Let's find which biaxial strain in the (110) plane brings the maximum zone-centre phonon frequency without LO shift of WSi2 (I4/mmm) to 431.40 cm⁻¹, within 5.00 cm⁻¹. The calculations use r2SCAN in VASP 6.6.1. The set of possible runs is limited to -3, -1.5, 0, +1.5 and +3 %.

Our first setting is 0 %, and it gives 456.18 cm⁻¹.

That's too high, but one run doesn't tell us which way to go, so we try -1.5 % next. It gives 482.86 cm⁻¹.

A linear estimate from the last two points puts the target near +1.4 %. So we go to +1.5 %, the closest available setting, and get 431.41 cm⁻¹.

This result is within the tolerance, which ends the search.